We look among 9 crystals that contain sulfur for one whose band gap is 0.72 eV, to within 0.04 eV. Each candidate is calculated separately with PBEsol in FLEUR.

Each candidate with its mean atomic mass, which we already have:

```
candidate  structure  mean atomic mass (u)
Rh3Pb2S2        R-3m                 112.5
CdHg3TeS3       Pmm2                 117.2
SrLi2SnS4      I-42m                  43.6
Hg4TeS3         P3m1                 128.3
BaAg2S2        P-3m1                  83.4
K2PdS2          Immm                  49.7
Eu2TeS        P4/mmm                 115.9
BaMg3S4        Pm-3m                  42.3
ScPb2PS6       Fm-3m                  68.3
```

In earlier results for crystals that contain sulfur, mean atomic mass and band gap mostly move in opposite directions: a higher mean atomic mass, a smaller band gap. That tells us where to look. We start with Hg4TeS3, which gives 0.00 eV. The result is below the target, so we move to a lower mean atomic mass. BaAg2S2 has 83.4 u and gives 0.84 eV. The result is above the target, so we move to a higher mean atomic mass. Rh3Pb2S2 has 112.5 u and gives 0.00 eV. So this is where the search stops. Going by the results so far and the rule we used to pick candidates, the crystal we want should have a mean atomic mass between 83.4 u and 112.5 u. None of the untried candidates falls in that range. The closest we got was BaAg2S2's, at 0.84 eV.